For WMoO6 (P4cc), the aim is to find the biaxial strain in the (100) plane at which the volume per atom comes to 13.35 Å³ within 0.02 Å³. Calculations with PBEsol, carried out in the unnamed code, settle the matter. The calculations, however, can be carried out only at the settings -1.5, -1, -0.5 and 0 %, and the answer must therefore be sought among these values.

Starting at 0 %, one obtains 13.47 Å³. It is known that stretching a crystal usually gives it more volume. With the current value too high, this fixes the side on which the search must continue, and the run with -0.5 % returned 13.35 Å³. With this value inside the tolerance, the search comes to an end.